The aim is to find the pressure at which Rb2HgF4 (I4/mmm) has a lattice parameter a of 4.507 Å, within 0.004 Å. The runs were made with r2SCAN in GPAW. The choice is limited to 0, 0.5, 1, 1.5 and 2 GPa, since these are the only settings at which runs can be made.

The result of the first run, at 0 GPa, is 4.582 Å. It is known that pressure usually shortens the lattice parameters. As the value obtained so far is too high, the search moves to 1 GPa, and the result there is 4.542 Å. The last two results, joined by a straight line, reach the target at about 1.88 GPa. A run at 2 GPa, the nearest setting, gives 4.507 Å. This meets the target of 4.507 Å within the tolerance, and no further runs are needed.